The target was a maximum zone-centre phonon frequency without LO shift of 431.6 cm⁻¹, within 10.0 cm⁻¹, and the candidates were 14 crystals that contain cobalt. I calculated them one at a time with SevenNet-0 in SevenNet 0.13.0.

I already had the mean atomic mass for all candidates:

| candidate | mean atomic mass (u) |
|---|---|
| TiCo (CsCl type) | 53 |
| Co3As (Pm-3n) | 63 |
| CoNiB (Fmmm) | 43 |
| Al5CoNi4 (P4/mmm) | 43 |
| Co2ReSi (Heusler) | 83 |
| Ta4CoRu (P4/mmm) | 147 |
| CoRuSn2 (P2_1) | 99 |
| Ta2Co (antifluorite) | 140 |
| MnCo3 (P-6m2) | 58 |
| CoPtAsI (P3m1) | 114 |
| In2Co (I4/mmm) | 96 |
| Al6CoCu4Ru (P2/m) | 48 |
| AlCo3Cu4 (P3m1) | 57 |
| Co2Ni3Pt3 (P4mm) | 110 |

I relied on a trend seen in earlier results for crystals that contain cobalt: a higher mean atomic mass mostly came with a lower maximum zone-centre phonon frequency without LO shift.

First I calculated Co2ReSi. Its maximum zone-centre phonon frequency without LO shift was 238.6 cm⁻¹.

That was too low, so I took a crystal with a lower mean atomic mass next: CoNiB, with a mean atomic mass of 43 u. It gave 500.9 cm⁻¹.

Joining the last two results with a straight line gave about 54 u for the mean atomic mass needed. I picked TiCo (53 u), the nearest one left, and got 147.3 cm⁻¹.

Too low, so I moved to a lower mean atomic mass and tried Al6CoCu4Ru, whose mean atomic mass is 48 u. The result was 432.4 cm⁻¹.

With this crystal inside the tolerance, the search was complete after four runs.